### Tuning the minimum direct gap of SrCaTeS (R3m) through the strain along [0001] under uniaxial stress

For SrCaTeS (R3m), the strain along [0001] under uniaxial stress is varied until the minimum direct gap reaches 2.347 eV within 0.006 eV. Each run is a PBE calculation in GPAW. At present, the runs are limited to -2, -1, 0, +1 and +2 %.

At 0 %, the starting run gives 2.320 eV. One run cannot show the direction, and this one came out too low. The next run, at -1 %, gives 2.351 eV. With the target of 2.347 eV met within the tolerance, the search ends.